## Finding the pressure that gives RuO4 (C2/c) a specified lattice parameter a

This problem asks for the pressure that brings the lattice parameter a of RuO4 (C2/c) to 8.527 Å, within 0.030 Å. Each run is an r2SCAN+rVV10 calculation in VASP 6.6.1. Calculations can be carried out only at the following settings: 0, 2, 4, 6 and 8 GPa.

The first run, at 4 GPa, gives 8.713 Å.
It is known that pressure usually shortens the lattice parameters. As the value so far is too high, the next setting lies on the side this indicates, and the run at 6 GPa gives 8.610 Å.
The straight line through the two most recent results meets the target at roughly 7.6 GPa. At 8 GPa, the nearest setting available, the result is 8.528 Å.
The target is thus met within the tolerance, and the search concludes after three runs.